### Finding the right strain along [110] under uniaxial stress for the volume per atom of YN (rock salt)

We looked for the strain along [110] under uniaxial stress that brings the volume per atom of YN (rock salt) to 14.70 Å³, with a tolerance of 0.02 Å³, using MACE-MPA-0 in MACE 0.3.16. Our choice was restricted to the settings we could actually run, which were -4.5, -3, -1.5 and 0 %.

We started at -3 % and got 14.57 Å³. Since stretching a crystal usually gives it more volume and our value was too low, it made sense to try -1.5 % next. That run gave 14.71 Å³. That lies within the tolerance of the target, so no more runs are needed. To hit 14.70 Å³ exactly, interpolation between the runs suggests a setting of about -1.61 %.